We look for the biaxial strain in the (001) plane that gives C (diamond) a density of 3.423 g/cm³, within 0.010 g/cm³. Each run is a PBEsol calculation in ABINIT. You can run the calculation at -2, -1, 0, +1 and +2 %, but at no other setting.

First we calculate at 0 %. This gives 3.541 g/cm³.

The current value is too high. Because stretching a crystal usually lowers its density, the next setting is +2 %. This run gives 3.421 g/cm³.

The result is within the tolerance. The search is done.